Using PBEsol in VASP, the electron affinity of Bi3SbTe6 (single layer) is calculated at several values of the biaxial strain in its plane until it comes to 4.489 eV, within 0.020 eV. The calculations are limited to 0, +0.8, +1.6 and +3.2 %, and no other settings are possible.

At +3.2 % the result is 4.881 eV. Next run: +0.8 %, which gives 4.538 eV. It was chosen because the first run used a setting at one end of the range and gave too high a value, so all remaining candidates lie on one side. That moved toward the target without reaching it. Going further, to 0 %, gives 4.415 eV. The best that the available settings offer is +0.8 %, with 4.538 eV, and that is still outside the tolerance. The target 4.489 eV lies between the results for the neighbouring settings 0 % and +0.8 %. A straight line through those two results crosses the target at about +0.48 %.